This section searches 13 crystals that contain aluminium for one with a formation energy of -2.6313 eV/atom, to within 0.0900 eV/atom. Candidates are calculated one at a time with MACE-MPA-0 in MACE.

Earlier calculations give the mean nearest-neighbour distance for each candidate, as shown in the following table.

| candidate | structure | mean nearest-neighbour distance (Å) |
|---|---|---|
| InAlN2 | P4/mmm | 2.21 |
| Al4CuIr | P4/mmm | 2.54 |
| AlIn3O6 | R3 | 2.01 |
| Al4Sb2AsP | R3m | 2.51 |
| AlAg3 | Cu3Au type | 2.90 |
| YAlIn2N4 | Pmm2 | 2.23 |
| AlCdCuO3 | P3m1 | 2.06 |
| AlGa3As2P2 | Pm | 2.41 |
| Ti7Al4Ru3 | P4mm | 2.71 |
| Li2AlGaO4 | C2/m | 1.99 |
| EuAlGe | P-6m2 | 2.76 |
| Ti2AlCuO6 | R3 | 1.91 |
| Ti2AlGa | P4/mmm | 2.81 |

For crystals that contain aluminium, it is known from earlier results that the mean nearest-neighbour distance and the formation energy mostly rise together: those with a larger mean nearest-neighbour distance tend to have a higher formation energy. This served as a guide in choosing.

1. As a starting point, YAlIn2N4 is calculated, giving a formation energy of -0.4864 eV/atom.
2. As this is above the target, the next candidate is Ti2AlCuO6, whose mean nearest-neighbour distance of 1.91 Å is smaller. Its calculation yields -2.6914 eV/atom.

This value meets the target within the tolerance, so this crystal is the one being looked for.